## Searching crystals that contain gallium for a target formation energy

The question here is which of 11 crystals that contain gallium has a formation energy of -0.25 eV/atom, within 0.04 eV/atom. We calculate the formation energy for one candidate at a time, using PBE in VASP. The candidates and their volume per atom, as known from earlier calculations, are these:

| candidate | volume per atom (Å³) |
|---|---|
| GaIn2AsP2 (Imm2) | 25.50 |
| ScAl3Ga2N6 (C2/m) | 9.42 |
| Hf2AlGa (Cmmm) | 18.62 |
| AlGaBi2 (R3m) | 33.43 |
| SmZnGaCo2 (P4/nmm) | 16.53 |
| Ba2TaGaO6 (P4/mmm) | 13.66 |
| Ga3AlN4 (Pm) | 11.48 |
| Ga2Ni6P (P-62m) | 11.82 |
| NbGaRhRu (P4mm) | 14.98 |
| VMnGaSn2 (Cmce) | 17.78 |
| Mg3V2Ga (Fd-3m) | 18.97 |

To choose among the candidates, we relied on a trend seen in earlier results for crystals that contain gallium: a larger volume per atom mostly comes with a higher formation energy.

Our first candidate, NbGaRhRu, gives a formation energy of -0.44 eV/atom. The last result falls short, so we go to SmZnGaCo2, where the volume per atom is larger (16.53 Å³). The calculation gives -0.26 eV/atom. This crystal therefore meets the requirement, which completes the search after two runs.